The aim here is to find the pressure at which ZnHgS2 (P6_3mc) attains a band gap of 0.809 eV, to within 0.009 eV. The answer comes from calculations with r2SCAN, run in VASP. Calculations are available only at the following settings: 0, 1.5, 3 and 4.5 GPa.

At 3 GPa, the starting point, the calculation returns 0.867 eV.
Because the value is above the target and its trend is not yet known, the next run is placed at 0 GPa. It gives 0.781 eV.
A linear estimate from the two most recent results points to roughly 1.0 GPa. The closest setting that can be used is 1.5 GPa, and it yields 0.826 eV.
Between the neighbouring settings 0 GPa and 1.5 GPa, the results straddle 0.809 eV, and neither is close enough to count as a success. Of the two, 1.5 GPa comes nearer, giving 0.826 eV. A linear estimate places the target at roughly 0.9 GPa.